This part searches for a value of the biaxial strain in the (001) plane that brings the mean nearest-neighbour distance of KTaO3 (cubic perovskite) to 2.128 Å. Results within 0.002 Å count as a match. The method is rSCAN, and the program is VASP 6.6.1. Results can be computed for -2, -1, 0, +1 and +2 %, but not for any other setting.

I started at 0 %. This gives 2.161 Å. So far the result is too high. Since stretching a crystal usually moves its atoms apart, the next setting should be -1 %. The run with -1 % gives 2.145 Å. A straight line through the last two runs reaches the target at about -2.1 %. The nearest available setting is -2 %. It gives 2.129 Å. The target is met at -2 %. The value there is 2.129 Å. The whole search used three runs.